Searching crystals that contain nickel for a chosen density

Here is our question. Which of 11 crystals that contain nickel has a density of 5.7 g/cm³, within 0.4 g/cm³? We calculate the density for one candidate at a time, using PET-OMat-S in UPET.

We already know the mean atomic mass of each candidate. They are shown in the table below.

```
candidate,mean atomic mass (u)
Fe3Co2Ni3 (Pm),58
Ni3Ru (R-3m),69
Ni5Te8 (P-3m1),101
Fe2Co3NiO8 (R-3m),34
Co5Ni4Pd (P3m1),64
FeNiIr2 (P-6m2),125
Ni2Pd2Si3Ge (Pm),61
NiPt (CsCl type),127
TiNi3 (Cu3Au type),56
FeCoNiCu (Pmn2_1),59
CoNi2Si6 (I4/mmm),38
```

Earlier work on crystals that contain nickel gives us a hint. If the mean atomic mass is higher, the density is mostly higher as well. We follow this hint when choosing. The search starts at Fe3Co2Ni3. There the density is 9.0 g/cm³. The result is above what we want. We turn to Fe2Co3NiO8, which has a lower mean atomic mass of 34 u. Its calculation gives 5.6 g/cm³. Here we have found the crystal we were looking for. No more candidates need checking.